The goal is a crystal with a bulk modulus of 99 GPa, within 4 GPa, from among 13 crystals that contain magnesium. Each candidate is computed separately using PET-OMat-S in UPET.

Earlier calculations provide the following mean nearest-neighbour distance for the candidates.

| candidate | mean nearest-neighbour distance (Å) |
|---|---|
| MgZnCd2Se4 (Amm2) | 2.565 |
| YMgCdAu (F-43m) | 3.049 |
| Mg3PbS4 (Pm-3m) | 2.747 |
| MgCuSb (half-Heusler) | 2.699 |
| Mg4ZnPd (C2/m) | 2.772 |
| MgSnN2 (R-3m) | 2.248 |
| MgCo6Sn6 (P6/mmm) | 2.650 |
| CaMgAsBr (Pmm2) | 2.706 |
| MgHgTe2 (I-42d) | 2.835 |
| CsYMg8 (C2/m) | 3.177 |
| MgZn2Hg3Te6 (P3m1) | 2.782 |
| MgScTlAg (F-43m) | 3.011 |
| SrMgZnN2 (P2/c) | 2.259 |

Previous results for crystals that contain magnesium relate the two properties. Those with a larger mean nearest-neighbour distance mostly have a lower bulk modulus, and this directs the choice.

The calculation for Mg3PbS4, the first candidate, yields 64 GPa. The value lies below the target. Next comes MgZnCd2Se4, which has a smaller mean nearest-neighbour distance, namely 2.565 Å, and gives 46 GPa. The result for MgZnCd2Se4 moved away from the target, against the rule of thumb. The mean nearest-neighbour distance is evidently not all that counts. The search continues. To raise the value, a candidate with a smaller mean nearest-neighbour distance is taken: MgSnN2, at 2.248 Å. The result is 149 GPa. Since the value is too high, the search moves to a larger mean nearest-neighbour distance. SrMgZnN2, with 2.259 Å, gives 100 GPa. SrMgZnN2 gives 100 GPa and satisfies the requirement. In total, four runs were made.